Screening crystals that contain zirconium for a target volume per atom

Among 17 crystals that contain zirconium, the aim is to find one with a volume per atom of 19.21 Å³, within 0.50 Å³. The volume per atom is calculated with SevenNet-0 in SevenNet, one candidate at a time.

The candidates and their known mean atomic masses are listed below.

\begin{tabular}{lrr}
\hline
candidate & structure & mean atomic mass (u) \\
\hline
Li8ZrO6 & R-3 & 16.18 \\
ZrHf3Se8 & P-4m2 & 104.87 \\
ZrTiVN3 & P3m1 & 38.68 \\
SrZrHfPbO6 & I-4 & 66.05 \\
ZrTa2Ga9 & C2/m & 90.05 \\
ZrAs & NiAs type & 83.07 \\
Zr2TiSn3O9 & Amm2 & 48.70 \\
SrZr2PbO6 & R3m & 57.33 \\
Zr2TaNbN4 & Pmm2 & 64.04 \\
Zr2HfGeO8 & Pmm2 & 46.80 \\
ZrTi2N3 & P-3m1 & 38.16 \\
ZrHfTiGeO8 & P2 & 43.18 \\
Zr2HfNi3Sn3 & Imm2 & 99.24 \\
ZrSiO4 & Pmma & 30.55 \\
ZrNbCrN3 & Imm2 & 46.36 \\
ZrHf2CN2 & C2 & 81.37 \\
SrZrAl2O6 & Imm2 & 32.88 \\
\hline
\end{tabular}

For crystals that contain zirconium, those with a higher mean atomic mass have mostly shown a larger volume per atom in earlier results. The choice of the next candidate follows this pattern.

The calculation begins with Zr2TaNbN4 and yields 11.52 Å³. The result is below the target. Moving to a higher mean atomic mass leads to ZrHf3Se8, whose mean atomic mass is 104.87 u. The calculation gives 23.57 Å³. The last two results define a straight line that meets the target at a mean atomic mass near 90.10 u. The candidate ZrTa2Ga9, with 90.05 u, comes closest. The calculation gives 16.61 Å³. A straight line through the last two results puts the target at a mean atomic mass of about 95.59 u. Of the remaining candidates, Zr2HfNi3Sn3 comes nearest, with 99.24 u. It gives 19.34 Å³. This is the crystal that was looked for. No further candidate needs to be examined.